At what pressure does the change in volume per atom of B2PN (Cmm2) come to −13.1 % within 0.4 %? I determined this with PBE+D3(BJ) calculations in Quantum ESPRESSO. The available runs cover 1.5, 3, 4.5 and 6 GPa and nothing in between.

I start at 3 GPa and get −7.9 %.

The value is too high. With a single run I cannot tell the direction, so I make a second run at 4.5 GPa, which gives −11.0 %.

The linear estimate from the last two points is 5.5 GPa. I take 6 GPa as the nearest available setting. It gives −13.2 %.

This lies close enough to the target of −13.1 %, and I stopped after three runs.